Among 9 films that contain boron, which has a net spin moment per atom of 1.060 μB, within 0.040 μB? We calculate the net spin moment per atom for one candidate after another with PBEsol in Quantum ESPRESSO. The mean nearest-neighbour distance of each candidate is known from earlier calculations and is listed below.

| candidate | crystal structure | film | mean nearest-neighbour distance (Å) |
|---|---|---|---|
| FeB(001) | Cmcm | 5.9 Å | 1.9178 |
| Fe2B(101) | I4/mcm | 6.4 Å | 2.0490 |
| FeNiB2(110) | Amm2 | 5.2 Å | 1.9225 |
| Fe3NiB2(110) | Fmm2 | 7.2 Å | 2.0290 |
| Mn2AlB2(100) | Cmmm | 7.2 Å | 1.9971 |
| FeCoB2(010) | Pmc2_1 | 7.8 Å | 1.9071 |
| FeCoMoB4(001) | – | 12 Å, Fe at the surface | 1.9316 |
| Mg2MnB6(001) | C2/m | 6.1 Å | 1.8732 |
| MnCoB2(100) | Pmn2_1 | 6.0 Å | 1.9198 |

The choice is guided by a trend seen in earlier results for films that contain boron: a larger mean nearest-neighbour distance mostly comes with a larger net spin moment per atom.

1. We begin with Mn2AlB2(100) and obtain 0.585 μB.
2. The result is below target, so a larger mean nearest-neighbour distance is called for. Fe2B(101) has 2.0490 Å and comes out at 1.397 μB.
3. Drawing a straight line through the last two points gives a target mean nearest-neighbour distance of about 2.0275 Å. The candidate closest to this is Fe3NiB2(110), with 2.0290 Å. It yields 1.087 μB.

The search therefore ends with this crystal.